# Using pressure to adjust the band gap of SnSiO4 (Pmmm)

Our task is to find the pressure that brings the band gap of SnSiO4 (Pmmm) to 2.12 eV, within 0.09 eV. Each trial is a calculation with PBE, run in VASP. The available settings are limited to 0, 5, 10 and 20 GPa. Other settings cannot be computed.

Our first run is at 0 GPa. It yields 1.42 eV. The opening run, at one extreme of the settings, fell short of the target. Because of this, only settings on one side are left. We try 10 GPa next and obtain 1.92 eV.

Still short of the target, we push on in the same direction. At 20 GPa the value is 2.37 eV. We have now tried 10 GPa and 20 GPa, which sit next to each other among the settings. Their results lie on either side of 2.12 eV, but neither is close enough. The best we can report is 10 GPa, with 1.92 eV. A straight line between the two points meets the target at roughly 14.4 GPa.

For reference, all of these runs are collected in the table that follows. They appear in the order in which they were carried out.

```
pressure (GPa),band gap (eV)
0,1.42
10,1.92
20,2.37
```